This search looked for the pressure at which Ag2O (Pn-3m) had a lattice parameter a of 4.62 Å, within 0.01 Å. All runs used PBEsol in VASP 6.6.1. Runs could be carried out only at 0, 3, 6 and 12 GPa.

The first run, at 0 GPa, gave 4.70 Å. The next setting followed from physics: pressure usually shortens the lattice parameters. As the value was too high, we ran 3 GPa, which gave 4.65 Å. A straight line through the last two runs reached the target at about 4.8 GPa. The nearest available setting was 6 GPa, which gave 4.61 Å. The search ended at 6 GPa, where the result of 4.61 Å met the target. It had taken three runs.

The following table records every run, in the sequence in which it was done.

| pressure (GPa) | a (Å) |
|---|---|
| 0 | 4.70 |
| 3 | 4.65 |
| 6 | 4.61 |